Target: a band gap of 1.703 eV within 0.100 eV, among 10 crystals of space group R3. Each candidate is calculated in turn with MS2 in GPAW. Structures had been relaxed with PBE before these calculations.

The mean atomic mass of each candidate is already known:

| candidate | mean atomic mass (u) |
|---|---|
| AlIn3O6 | 47 |
| AlGa2P3 | 43 |
| Li2TaNbSe6 | 76 |
| AlGa2As3 | 65 |
| MgCdSn2O6 | 47 |
| Li2TaNbS6 | 48 |
| NaLiTaNbO6 | 40 |
| Ga4Ni3Pt | 81 |
| ZrMn2SnO6 | 42 |
| Al2GaInO6 | 33 |

In earlier results for crystals of space group R3, the band gap is mostly smaller where the mean atomic mass is higher. Candidates are chosen accordingly.

For NaLiTaNbO6, the first candidate, the band gap is 3.477 eV. Too high. Next is AlGa2As3, whose mean atomic mass is higher at 65 u, giving 0.924 eV. To bring the value up, Li2TaNbS6 with a lower mean atomic mass (48 u) is calculated next: 1.030 eV. Too low. Next is AlGa2P3, whose mean atomic mass is lower at 43 u, giving 1.948 eV. Since the value is too high, the search moves to a higher mean atomic mass: AlIn3O6 (47 u), giving 1.770 eV. The value falls inside the tolerance, so the search stops with this crystal.